At which pressure does the minimum direct gap of H4C8N (P-1) come to 1.406 eV, within 0.010 eV? Calculations with rVV10 in VASP give the answer. Keep in mind that runs exist for 0, 1, 2 and 3 GPa only.

The search begins with a run at 2 GPa. The result is 1.234 eV. The result is below the target. A single run does not tell us the direction, so a second one follows at 3 GPa, giving 1.168 eV.

A straight line through the last two runs reaches the target at about −0.6 GPa. The nearest setting available is 0 GPa, which gives 1.407 eV. That is close enough to the target of 1.406 eV, and the search ends after three runs.